At what thickness of a film with (001) faces does MgAl2Cu (Cmcm) reach a density of states near the Fermi level of 0.490 states/eV per atom, to within 0.020 states/eV per atom? I run r2SCAN calculations in VASP 6.6.1 to answer that. I relaxed the crystal structures beforehand with PBEsol, a different method from the one behind these values. I can run the calculations at 3.5, 7.1, 10.6 and 14.2 Å and at no other settings.

At 3.5 Å, the first run comes out at 0.763 states/eV per atom. The first run was made at an extreme of the available settings, and the value obtained was too high. Only the settings on one side therefore remain, and 7.1 Å is taken next. It gives 0.490 states/eV per atom. It falls within the tolerance, which ends the search after two runs.